This search finds the biaxial strain in the (100) plane for which MnFeGe4 (I422) reaches a density of 7.75 g/cm³, with a tolerance of 0.01 g/cm³. Runs use SevenNet-l3i5 in SevenNet. Runs are possible only at -2, -1, 0, +1 and +2 %.

The search begins at 0 %, with a result of 7.62 g/cm³. The value is too low. Since stretching a crystal usually lowers its density, the next run uses −1 %, which gives 7.68 g/cm³. A straight line through the last two runs reaches the target near −2.2 %. The nearest available setting, −2 %, gives 7.75 g/cm³. With this result inside the tolerance, the search ends. It took three runs.

The table below lists all runs described above, in the order in which they were made.

<table>
<tr><th>strain (%)</th><th>density (g/cm³)</th></tr>
<tr><td>0</td><td>7.62</td></tr>
<tr><td>−1</td><td>7.68</td></tr>
<tr><td>−2</td><td>7.75</td></tr>
</table>